Goal: a Fermi velocity of 9.076 ×10⁵ m/s, within 0.300 ×10⁵ m/s. Candidates: 9 crystals of three elements. Method: LDA in ABINIT, one candidate per run. We already know the mean nearest-neighbour distance of every candidate from earlier calculations. Here they are.

```
candidate          mean nearest-neighbour distance (Å)
MgInNi2 (Heusler)                                2.607
LiAg2Si (Heusler)                                2.641
CuPdSb2 (P-3m1)                                  2.651
TiWN2 (P-6m2)                                    2.125
Al2CuAg (R3m)                                    2.583
NbVN2 (P-6m2)                                    2.095
ZrNi2Sn (Heusler)                                2.672
ZrGaNi2 (Heusler)                                2.586
LiIn2Pt (Heusler)                                2.790
```

Among crystals of three elements, earlier results link mean nearest-neighbour distance and Fermi velocity: those with a larger mean nearest-neighbour distance mostly have a higher Fermi velocity. This helps us pick. We start with NbVN2. The result is 2.526 ×10⁵ m/s. Below the target. Next candidate: Al2CuAg, with a larger mean nearest-neighbour distance of 2.583 Å. Result: 9.038 ×10⁵ m/s. So the search ends with this crystal, close enough to 9.076 ×10⁵ m/s.